Calculations with PBE in the unnamed plane-wave code, made for one candidate at a time, are to find which of 10 crystals of four elements has a minimum direct gap of 2.60 eV, within 0.07 eV.

Previous calculations provide the formation energy for all candidates.

```
candidate,formation energy (eV/atom)
TiSiN2O (P2_1),-1.678
ZnHgSiSe4 (I-4),-0.444
CaZr2SnO6 (P4/mmm),-2.714
Mg6TeSe4S (P3m1),-1.207
YAlIn2N4 (Cm),-0.555
Ag4GeCS6 (Cm),-0.021
ZnHg2Pb3Te6 (P3m1),-0.225
Ca2TiPbO6 (P4/mmm),-2.201
Ta2NbVO10 (Amm2),-2.598
SrTi2PbO6 (P4mm),-2.713
```

The choice of candidates rests on earlier results for crystals of four elements: in these, a higher formation energy usually comes with a smaller minimum direct gap.

1. ZnHgSiSe4 is taken first, with a result of 1.29 eV.
2. The value falls short of the target, so the search moves to a lower formation energy, taking Ca2TiPbO6 (-2.201 eV/atom). Its result is 1.34 eV.
3. The result is too low. The next candidate therefore has a lower formation energy: CaZr2SnO6, at -2.714 eV/atom, which gives 2.64 eV.

The result agrees with 2.60 eV within the tolerance, which identifies this crystal as the one sought.